Which of these 12 crystals that contain nickel reaches a mean nearest-neighbour distance of 2.2549 Å (within 0.0100 Å)? We check one candidate after another with r2SCAN calculations in VASP. We already have the mean atomic mass for each candidate, so we list it here:

| candidate | structure | mean atomic mass (u) |
|---|---|---|
| Co6NiPt | Pmm2 | 76 |
| Ga3Ni2 | P-3m1 | 65 |
| FeNi | R-3m | 57 |
| NiCuAgSn | F-43m | 87 |
| HfVNiPt5Si8 | Pm | 93 |
| MnFeNi4Pt2 | Pmmm | 92 |
| FeCo2NiB4 | Pm | 34 |
| Ba2NiF6 | I4/mmm | 50 |
| Ti4NiPt3Ge4 | R3m | 94 |
| ZrTa5NiGe2 | Amm2 | 133 |
| Al4NiPt2Ir | Cmmm | 94 |
| NiCuSb2 | P-3m1 | 91 |

For crystals that contain nickel, earlier results suggest that the mean atomic mass and the mean nearest-neighbour distance tend to rise together: a higher mean atomic mass mostly means a larger mean nearest-neighbour distance. That guides which candidate to try.

Starting with Al4NiPt2Ir, we get 2.5523 Å. That is too high, so we pick a crystal with a lower mean atomic mass next: FeNi, whose mean atomic mass is 57 u. It gives 2.5095 Å. That is too high. The next candidate, FeCo2NiB4, has a lower mean atomic mass (34 u) and gives 1.9508 Å. A linear estimate from the last two results points to a mean atomic mass of roughly 47 u. The closest remaining candidate is Ba2NiF6, at 50 u, which gives 2.2511 Å. The result falls inside the tolerance, so this crystal is the one we were after.